Among 13 crystals of space group Cm, I looked for a mean nearest-neighbour distance of 2.41 Å to within 0.02 Å, calculating one candidate at a time with PBEsol in the unnamed plane-wave code. Each candidate's mean atomic mass was available before the search:

```
candidate	mean atomic mass (u)
NiPd2Ir5Si8	91.08
VGaC2	36.17
Al3InB2P6	33.60
ScAl6InN8	27.11
Al3SbAsP	51.43
AlGaAsP	50.65
Sc2Zn2GaInO8	38.09
InBN2	38.41
MgZn3O4	35.56
Ti3CrCN3	31.20
In3CuAu2Sn6	126.18
TiNb2WO8	45.46
Ga5InP6	54.11
```

In earlier results for crystals of space group Cm, a higher mean atomic mass is mostly paired with a larger mean nearest-neighbour distance. I used that pattern to decide which candidate to try.

1. The first candidate is ScAl6InN8, and its mean nearest-neighbour distance comes out as 1.91 Å.
2. The result is below the target, so I picked NiPd2Ir5Si8, whose mean atomic mass is higher at 91.08 u. It gives 2.37 Å.
3. The value is too low, so the next candidate has a higher mean atomic mass: In3CuAu2Sn6, at 126.18 u, giving 2.78 Å.

After three runs, the search ends without a match. Going by the results so far and the rule I used to steer the search, the crystal I was after should have a mean atomic mass between 91.08 u and 126.18 u. Yet none of the candidates I had not tried falls in that range. The closest I came was NiPd2Ir5Si8, at 2.37 Å.